For ZnF2 (rutile), the biaxial strain in the (001) plane was sought at which the band gap equalled 6.673 eV to within 0.007 eV. The runs used mBJ in VASP 6.6.1. All structures used here had been relaxed beforehand with PBEsol. Runs were possible only at the following settings: 0, +1, +2 and +3 %.

The search began at 0 %, which gave 6.572 eV. A value that was too low came from the first run, which had used the setting at the end of the range. The search therefore continued with +1 % on the only side left, and this run gave 6.621 eV.

The last two runs, joined by a straight line, pointed to about +2.1 %. At +2 %, the closest available setting, the result was 6.674 eV. This met the tolerance, and no further runs were needed. In total, three runs were made.